At which pressure does the density of Ba2ZrTiO6 (P4/mmm) come to 6.724 g/cm³, to within 0.030 g/cm³? We answer this question with PBEsol calculations in Quantum ESPRESSO. The admissible settings for a run are 0, 4, 8, 12 and 16 GPa. No other values can be treated.

At 0 GPa, the initial run gives 6.195 g/cm³. As the value found so far is too low and pressure raises the density, the search continues with 8 GPa. The result at this setting is 6.467 g/cm³. Drawing a straight line through the two most recent points, we expect the target at roughly 15.6 GPa. The closest setting we can use is 16 GPa. It gives 6.705 g/cm³. This lies within the tolerance of the target, and the search ends here after three runs.